The goal is the biaxial strain in the (10-10) plane that brings the mean nearest-neighbour distance of Ti (hcp) to 2.820 Å, with a tolerance of 0.006 Å. The runs use HISS in the unnamed plane-wave code. Only the settings -2.4, -1.2, 0, +1.2 and +2.4 % are available for runs.

The search begins at -2.4 %, with a result of 2.792 Å. The current result is too low, and stretching a crystal usually moves its atoms apart. The next run therefore uses 0 % and yields 2.861 Å.

From a linear estimate on the last two points, the target lies at about -1.4 %. The run at the nearest setting, -1.2 %, gives 2.822 Å. The result matches the target of 2.820 Å within the tolerance, and the search stops after three runs.